# ZnF2 (rutile): setting the energy above the undeformed crystal by adjusting the uniaxial strain along x

To find the uniaxial strain along x at which ZnF2 (rutile) has an energy above the undeformed crystal of 1.6 meV/atom (within 0.2 meV/atom), I did a series of PBEsol runs with the unnamed plane-wave code. We can run at -3, -2.4, -1.8, -1.2 and -0.6 %, but not at anything in between or beyond those.

At -1.2 %, the starting point, the result was 0.7 meV/atom. Because the energy rises as the crystal is deformed further, a value that is too low tells you which side of the range to search. I therefore went to -1.8 % and got 1.5 meV/atom. That falls within the tolerance, so no further runs were needed.